For RbInS2 (I-42d), the pressure is varied until the volume per atom equals 25.44 Å³ within 0.20 Å³. All runs use PBEsol in VASP 6.6.1. The available settings are limited to 0, 1.5, 3 and 4.5 GPa.

At 1.5 GPa, the first result is 27.78 Å³.

So far the result is too high. It is known that pressure lowers the volume per atom. The next setting was therefore 3 GPa, which gave 26.42 Å³.

The last two runs, joined by a straight line, point to about 4.1 GPa. At 4.5 GPa, the nearest available, 25.37 Å³ is obtained.

The target of 25.44 Å³ is met within the tolerance. The search is complete after three runs.

A summary of every run is given below, in the order of execution.

```
pressure (GPa)  volume per atom (Å³)
1.5                            27.78
3                              26.42
4.5                            25.37
```